This search looks for the strain along [001] under uniaxial stress at which the mean nearest-neighbour distance of LiGaO2 (P4/mmm) comes to 1.919 Å, to within 0.003 Å. SevenNet-l3i5+D3(BJ) calculations, run in SevenNet 0.13.0. The grid of settings is fixed at -1.6, -0.8, 0, +0.8 and +1.6 %, so every run has to use one of these.

Starting at +1.6 %: 1.948 Å. Current result: too high. Because stretching a crystal usually moves its atoms apart, 0 % is the setting to try next. The run gives 1.918 Å. This result is close enough to 1.919 Å, and the search ends.